Matching a desired Young's modulus across crystals of space group Cmmm

Among 10 crystals of space group Cmmm, we searched for one with a Young's modulus of 254.24 GPa, within 7.00 GPa, calculating one candidate at a time with MACE 0.3.16 at the MACE-MPA-0 level.

Table entries below give the volume per atom of each candidate as known from earlier calculations.

```
candidate   volume per atom (Å³)
Hf2Sn3O10                   12.6
TaCrO4                      11.3
Ni3RuSi8                    13.9
BaCaAl4Ga4                  21.6
BaEuAl8                     22.3
V2ZnAl5                     14.2
Ni3Pd                       12.2
Sr4BiSb                     38.6
SnPb3Se4                    29.6
YCo3Ni2                     13.8
```

In earlier results for crystals of space group Cmmm, crystals with a larger volume per atom mostly had a lower Young's modulus, which guides the selection here.

A first calculation for YCo3Ni2 gives 158.47 GPa. The value lies below the target, and the next candidate, TaCrO4, has a smaller volume per atom of 11.3 Å³. It yields 258.81 GPa. Since this lies within the tolerance, this crystal is the one that was looked for, and two runs were needed in all.